Using the unnamed code with r2SCAN, candidates from 10 films that contain niobium are calculated one by one until one has a density of states near the Fermi level of 0.82 states/eV per atom within 0.02 states/eV per atom. From earlier calculations, each candidate has a known mean nearest-neighbour distance:

```
candidate       crystal structure    film  mean nearest-neighbour distance (Å)
TaNbAsP(100)                 Imm2   6.7 Å                                 2.48
TaNb2N3(010)                 Amm2   8.9 Å                                 2.15
Nb8Ru(101)                 I4/mmm   9.2 Å                                 2.65
TaNbC(11-20)                 P3m1   6.2 Å                                 2.11
TaNb4Ru5(100)                C2/m   6.6 Å                                 2.59
Nb3S4(0001)                P6_3/m   6.7 Å                                 2.40
Nb4CN(010)                 P2_1/m   4.7 Å                                 2.07
HfTa2NbC4(010)               C2/m   7.9 Å                                 2.15
TaNb3V2C6(100)               C2/m   9.2 Å                                 2.10
NbSiC2(10-10)              P6_3mc  13.7 Å                                 1.93
```

Earlier results for films that contain niobium show that those with a larger mean nearest-neighbour distance mostly have a higher density of states near the Fermi level. This guides the choice.

Starting with TaNbAsP(100) gives 0.57 states/eV per atom. With the value too low, Nb8Ru(101) is tried next for its larger mean nearest-neighbour distance of 2.65 Å. Result: 0.97 states/eV per atom. Linear estimate: a mean nearest-neighbour distance near 2.59 Å. The closest remaining candidate is TaNb4Ru5(100) at 2.59 Å, which yields 0.81 states/eV per atom. This is the crystal that was looked for. It meets 0.82 states/eV per atom, and the search needed three runs.